We sought the biaxial strain in the (0001) plane at which the density of GaIn3As4 (R3m) reaches 5.29 g/cm³, within 0.01 g/cm³, using MACE-MPA-0 calculations in MACE. Runs are available at -0.8, 0, +0.8 and +1.6 % and at no other settings.

At 0 %, the calculated value is 5.23 g/cm³. Because stretching a crystal usually lowers its density, a result that is too low points towards -0.8 %. The calculation at that setting gives 5.29 g/cm³. With the target of 5.29 g/cm³ now matched within the tolerance, the search ends after two runs.